The minimum direct gap of WMoSe4 (single layer) as a function of biaxial strain in its plane

The search concerns WMoSe4 (single layer) and asks which biaxial strain in its plane brings its minimum direct gap to 1.414 eV, within 0.020 eV. The answer is obtained from PBE calculations in GPAW 26.7.0. Structural relaxation had been performed separately, with r2SCAN, before the values reported here were computed. Calculations are available only at 0, +1, +2 and +3 %.

Starting at 0 %, the calculation gives 1.446 eV. A value that is too high at the very edge of the range leaves only one direction open. Accordingly, +1 % is tried next, with a result of 1.358 eV. Between the neighbouring settings 0 % and +1 % the result passes through 1.414 eV, but neither setting gives a value within the tolerance. The closest result, 1.446 eV, belongs to 0 %. A linear estimate places the target at about +0.4 %.